# Ti3Co3SiGe2 (P-6): the strain along [1-100] under uniaxial stress that gives a chosen volume per atom

Search over strain along [1-100] under uniaxial stress for Ti3Co3SiGe2 (P-6). Target volume per atom: 13.16 Å³ within 0.01 Å³. Each run is a PBEsol calculation in Quantum ESPRESSO 7.5. Calculations can be done for 0, +1.2, +2.4 and +3.6 % and for no other settings.

Run 1, at 0 %: 13.04 Å³. The result is too low. From physics, stretching a crystal usually gives it more volume. That points to +2.4 % as the next setting. +2.4 % gives 13.16 Å³. This lies within the tolerance. The search ends.